### Adjusting the biaxial strain in the (010) plane to reach a wanted density in Co7PtSiGe7 (Cm)

Exercise: find the biaxial strain in the (010) plane for which the density of Co7PtSiGe7 (Cm) equals 9.221 g/cm³ to within 0.004 g/cm³. We use r2SCAN+rVV10, as implemented in the unnamed plane-wave code. The calculations are limited to the settings -3, -2, -1 and 0 %.

Step 1: run at 0 %. The value is 9.136 g/cm³. We have a value that is too low. It is known that stretching a crystal usually lowers its density. That points the search toward -1 %. With -1 % we obtain 9.183 g/cm³. A linear estimate from the last two runs gives about -1.8 %. The nearest setting we can use is -2 %. There the value is 9.213 g/cm³. We are closer, but still short of the target. We push on to -3 % and get 9.222 g/cm³. The result agrees with the target 9.221 g/cm³ within the tolerance. We stop after four runs. A finer estimate by interpolation puts exactly 9.221 g/cm³ at about -2.89 %.